Using Quantum ESPRESSO 7.5 with PBEsol, we vary the biaxial strain in the (001) plane for SiGe (zinc blende) until its phonon-limited hole mobility at 300 K normal to the strained plane comes to 3712 cm²/(V s), within 100 cm²/(V s). Mobilities combine HSE06 bands (VASP) with GGA electron–phonon couplings (Quantum ESPRESSO). Runs are possible only at -1.5, -1, -0.5 and 0 %, so the answer is limited to these settings.

At -0.5 %, the first result is 1663 cm²/(V s). The first value is too low, and one point gives no direction. The run at 0 % returns 1290 cm²/(V s). Wrong direction: the next run goes to -1.5 %, on the opposite side, and yields 3669 cm²/(V s). The result is close enough to 3712 cm²/(V s), and no further runs are needed.